For CuPd3 (Cmmm), the aim is an in-plane stress of 4.32 GPa within 0.40 GPa. The biaxial strain in the (001) plane is varied, and each setting is calculated with PBE in VASP 6.6.1. The available settings for this search are -1.6, -0.8, +0.8 and +1.6 %, so the answer has to be taken from these alone.

The initial setting is -0.8 %, and it gives -2.08 GPa. Because more stretching needs more tensile stress, a result that is too low tells us which side of the range to try next. We therefore choose +0.8 % and obtain 2.08 GPa. A straight line through the last two runs reaches the target at about +1.66 %. The nearest available setting is +1.6 %, which gives 4.11 GPa. This lies within the tolerance, which completes the search.